Among 13 crystals that contain tungsten, we look for one whose density of states near the Fermi level comes to 0.54 states/eV per atom, allowing 0.02 states/eV per atom either way. We calculate the density of states near the Fermi level with PBE in CP2K, one crystal at a time.

The following table gives one value per candidate: its volume per atom, as found in earlier calculations.

```
candidate	structure	volume per atom (Å³)
TaNbW2	F-43m	16.9
NbW3CN3	Cm	12.4
HfWO4	I-4m2	12.6
W2MoSi5Ge	Cm	13.9
MgW	Cmmm	17.2
WP	zinc blende	19.9
WMo3N4	P-3m1	10.1
CrW3C2N2	Fmm2	9.8
W2Ge	I4/mmm	15.7
ZrWSi3Ge	Amm2	15.5
TaW4	R-3m	16.4
TaW	Cmmm	16.9
WMoN2	P3m1	11.9
```

Earlier calculations on crystals that contain tungsten show a trend that guides our choice: crystals of this kind with a larger volume per atom mostly have a higher density of states near the Fermi level.

The first candidate is NbW3CN3. Its density of states near the Fermi level comes out as 0.51 states/eV per atom. Since the value is too low, a crystal with a larger volume per atom is chosen next. This is W2MoSi5Ge, with 13.9 Å³, and it gives 0.11 states/eV per atom. With W2MoSi5Ge, the value went the wrong way, even though the rule of thumb suggested otherwise. This shows that the volume per atom alone does not decide the result. The search goes on. Since the value is too low, a crystal with a larger volume per atom is chosen next. This is MgW, with 17.2 Å³, and it gives 0.55 states/eV per atom. That is within the tolerance, which means we have found the crystal we wanted.